In this part we want to find the biaxial strain in the (110) plane at which the mean nearest-neighbour distance of ZnO (rock salt) reaches 2.1477 Å, within 0.0030 Å. To answer this we ran calculations with PBE in VASP. Only the settings -3, -2, -1 and 0 % were possible for the runs.

At 0 %, the result is 2.1691 Å. Since stretching a crystal usually moves its atoms apart and our value was too high, it made sense to try -2 % next. That run gave 2.1258 Å. From a straight line through the last two runs we expect the target at about -1.0 %. The nearest setting is -1 %, giving 2.1474 Å. The result at -1 %, 2.1474 Å, is within the tolerance, so -1 % is our answer. The search took three runs.